TiBr2F2 (Cmmm): finding the biaxial strain in the (010) plane that gives a target mean nearest-neighbour distance

The aim was a mean nearest-neighbour distance of 2.1258 Å for TiBr2F2 (Cmmm), within 0.0010 Å, by varying the biaxial strain in the (010) plane. Calculations used PBE+D3(BJ) in VASP 6.6.1. Only -0.8, 0, +0.8 and +1.6 % are available as settings for the runs.

At 0 %, the result is 2.1335 Å. The current result is too high. Because stretching a crystal usually moves its atoms apart, the search moved to -0.8 %, which gave 2.1253 Å.

At -0.8 %, the value of 2.1253 Å meets the target of 2.1258 Å. Interpolated between runs, 2.1258 Å is reached at about -0.751 %.